The goal is the isotropic strain at which MgSe (rock salt) has a band gap of 2.58 eV, to within 0.01 eV. Each run uses r2SCAN in the unnamed plane-wave code. The choice of setting is limited to -3, -2.5, -2, -1.5, -1, -0.5 and 0 %.

Start at −3 %. This gives 2.63 eV. The value from the first run is too high. That run used an extreme setting, so every remaining setting lies on one side. We try −2.5 % next and get 2.61 eV. The last step went the right way, but not far enough. We go further, to −2 %, and get 2.58 eV. This is within the tolerance. The search ends.